**Pressure required for a target volume per atom of AuPd2 (Cmcm)**

Calculations with EAM in LAMMPS determine the pressure at which the volume per atom of AuPd2 (Cmcm) comes to 15.473 Å³, within 0.030 Å³. Calculations are available only at 0, 2, 4 and 8 GPa.

Starting at 4 GPa gives 15.134 Å³. So far the value is too low, and pressure lowers the volume per atom. This points to 2 GPa, which gives 15.293 Å³. A straight line through the last two runs reaches the target at about −0.3 GPa. The nearest available setting, 0 GPa, gives 15.461 Å³. The target 15.473 Å³ is met within the tolerance, which ends the search after three runs.